# Finding the biaxial strain in the (001) plane that gives Zr3HfO8 (P1) the wanted band gap

The question here is at which biaxial strain in the (001) plane the band gap of Zr3HfO8 (P1) reaches 4.082 eV, within 0.020 eV. We answer it with PBE calculations in CP2K. The available settings are -4.5, -3, -1.5 and 0 %, and no others can be run.

We start at -3 % and get 3.975 eV.

That is too low, and from one run we cannot tell which way to go, so the second run is at -4.5 %. It gives 4.073 eV.

The target of 4.082 eV is met within the tolerance, and the search ends here.